**Screening films with (10-10) faces for a target electron affinity**

Which of 15 films with (10-10) faces has an electron affinity of 1.019 eV, within 0.200 eV? The electron affinity is calculated for one candidate at a time with HSE06@PBE in GPAW. The crystal structures had been relaxed with PBEsol before these calculations. The following values of band gap come from earlier calculations on the candidates.

```
candidate        crystal structure                     film  band gap (eV)
LiGaS2(10-10)                P-3m1                   18.3 Å           2.24
BaCa2F6(10-10)               P-3m1                   10.5 Å           7.67
AlGa5N6(10-10)                P31m                   14.3 Å           3.41
InP(10-10)                wurtzite                    7.2 Å           1.83
CdSe(10-10)               wurtzite                    3.7 Å           2.54
InN(10-10)                       –  12 Å, In at the surface           0.70
K2GeF6(10-10)                P-3m1                    4.9 Å           8.06
BaP2C(10-10)                  R-3m                    4.5 Å           1.96
NaLi2H3(10-10)               P-3m1                    5.3 Å           3.56
GaN(10-10)                wurtzite                   11.0 Å           2.83
AlIn3N4(10-10)                   –  12 Å, Al at the surface           1.13
Zn2TeS(10-10)                    –    7 Å, S at the surface           2.75
ZnO(10-10)                wurtzite                    8.4 Å           2.68
Zn2CdSe3(10-10)             P6_3mc                    3.5 Å           2.85
Li3N(10-10)                 P6/mmm                   15.6 Å           1.87
```

In earlier results for films with (10-10) faces, band gap and electron affinity have mostly moved in opposite directions, a larger band gap going with a smaller electron affinity. This helps decide which candidate to try. For the first candidate, NaLi2H3(10-10), the result is 1.842 eV. The result is above the target. The next candidate, BaCa2F6(10-10), has a larger band gap of 7.67 eV and gives 1.007 eV. This crystal is the one that was looked for, so the search ends after two runs.